We require the share of Ga replaced by Al that brings the transverse speed of sound of Ga5P4N (Imm2) to 4.643 km/s (tolerance 0.080 km/s). Runs were made with UPET at the PET-MAD-S 1.6 level. Calculations can only be run at the following settings: 0, 20, 60, 80 and 100 %.

We began at 100 %, which gives 4.834 km/s. Because the first setting was at the edge of the range and its value was too high, the remaining settings all lie in one direction. 80 % follows and returns 4.428 km/s. The bracketing settings 80 % and 100 % are neighbours, and neither brings the result within tolerance of the target, which is 4.643 km/s. Of the two, 100 % is closer, at 4.834 km/s. A linear fit between them meets the target at approximately 91 %.